The question considered here is which biaxial strain in the (100) plane gives Ta2VC3 (Immm) a strain normal to the plane of 1.479 %, to within 0.200 %. It is answered with PET-MAD-S 1.6 calculations carried out in UPET. The set of settings at which calculations were possible is limited to -2.4, -1.2, +1.2 and +2.4 %.

The starting point is -1.2 %, for which the calculation returns 0.768 %.

The search has so far produced a value that is too low. As a crystal that is stretched in a plane usually gets thinner across it, the next run is made at -2.4 %, which returns 1.597 %.

Since this agrees with the target of 1.479 % to within the tolerance, the search concludes after two runs.